Among 12 crystals that contain aluminium, one with a minimum optical phonon frequency of 31.97 cm⁻¹, within 3.00 cm⁻¹, is to be found. Candidates are calculated one at a time with PBEsol in the unnamed code.

Known bulk modulus of the candidates, from previous calculations:

```
candidate            bulk modulus (GPa)
AlGaInAs3 (P3m1)                  64.58
Al2Ga4Sb3As3 (P3m1)               59.72
Al4CoNi2Cu (Pmmm)                166.74
AlGa2In2P5 (I-4m2)                77.29
TiAl2Mo3C2 (P3m1)                191.52
TiAlCoCu (P4mm)                  160.90
Al2Ga4AsP5 (Pmm2)                 82.94
GaAlAs2 (P-4m2)                   70.77
Al2CoAu (Heusler)                165.05
Al3CuP2Se2 (P-4m2)                80.23
AlIn2Sb2As (P3m1)                 48.77
ScAl5N6 (P3m1)                   187.36
```

Earlier results for crystals that contain aluminium show that those with a higher bulk modulus mostly have a higher minimum optical phonon frequency. This was used to guide the choice. For Al2CoAu, taken first, the minimum optical phonon frequency is 108.00 cm⁻¹. Above target, so the next candidate has a lower bulk modulus: AlIn2Sb2As at 48.77 GPa, giving 31.69 cm⁻¹. With this, a crystal matching the target of 31.97 cm⁻¹ is identified. The search ends here.